At which biaxial strain in the (11-20) plane does the minimum direct gap of ZnS (P6_3mc) come to 2.01 eV, within 0.01 eV? We answer this with calculations using PBEsol in GPAW 26.7.0. The setup permits runs at -0.8, 0, +0.8 and +1.6 %. No intermediate or further settings enter the calculation.

The first run, at +1.6 %, gives 1.91 eV. With the first setting at the edge of the range and its value too low, the search has only one direction to go. It proceeds to 0 %, which gives 2.10 eV. A straight line through the two latest runs points to about +0.76 %. The closest available setting, +0.8 %, returns 2.01 eV. The result meets the target of 2.01 eV within the tolerance, so the search stops here.